Which of 14 crystals that contain sulfur has a minimum direct gap of 1.0 eV, within 0.1 eV? To answer this, r2SCAN calculations are run in GPAW on one candidate after another.

The mean atomic mass of every candidate is already known and is listed in the following table.

| candidate | structure | mean atomic mass (u) |
|---|---|---|
| MgCdS2 | R3m | 50 |
| Pb2SeS | Pmn2_1 | 131 |
| LuScB2S6 | R-3 | 43 |
| ZrSO | half-Heusler | 46 |
| Mg3Cd3Te4S2 | Pm | 82 |
| Cd6TeSe3S2 | P2 | 92 |
| Cd5HgS6 | Cm | 80 |
| Mg3TeSeS | P3m1 | 52 |
| Ga2TeS2 | I4_1md | 66 |
| Li2ZnSiS4 | I-4 | 29 |
| Sn4Se3S5 | R3m | 73 |
| AgHgBiS3 | Cc | 102 |
| Zn5HgTe3S3 | P3m1 | 84 |
| Na3TaS4 | P-43m | 47 |

The choice was guided by a trend seen in earlier results for crystals that contain sulfur, namely that a higher mean atomic mass mostly comes with a smaller minimum direct gap.

1. Starting with Zn5HgTe3S3, the calculated minimum direct gap is 0.5 eV.
2. With the result too low, Sn4Se3S5 is chosen next for its lower mean atomic mass of 73 u. It gives 1.0 eV.

With this result the search is complete: this crystal is the one that was looked for, and it took two runs to find it.